**Locating the biaxial strain in the (001) plane that yields a desired strain normal to the plane for Sr2ZrHfO6 (P4/mbm)**

We determine the biaxial strain in the (001) plane at which Sr2ZrHfO6 (P4/mbm) attains a strain normal to the plane of -0.5 % to within 0.1 %, using PET-OMAD-S in UPET. Only the settings -2.4, -1.2, +1.2 and +2.4 % are admissible for the calculations.

A first calculation at -2.4 % returns 1.3 %. -1.2 % is chosen next because the value is too high and a crystal that is stretched in a plane usually gets thinner across it. This run gives 0.6 %.

A straight line through the last two runs reaches the target at about +0.7 %. The nearest available setting, +1.2 %, gives -0.6 %. No further adjustment is required, as this result meets the tolerance.